This search looked for the strain along [100] under uniaxial stress at which In6SbP5 (Cm) had a volume per atom of 26.72 Å³, within 0.01 Å³. All runs used PET-OMAD-S in UPET. The available settings were -1, -0.5, 0, +0.5 and +1 %, and no runs were made at other values.

Starting at 0 %, the calculation returned 26.75 Å³. The result was too high, and it is known that stretching a crystal usually gives it more volume. The search therefore moved to -1 %, which gave 26.68 Å³. Drawing a straight line through the last two results gave about -0.43 % for the target. The run at -0.5 %, the nearest possible setting, gave 26.72 Å³. This was within the tolerance, and the search ended there.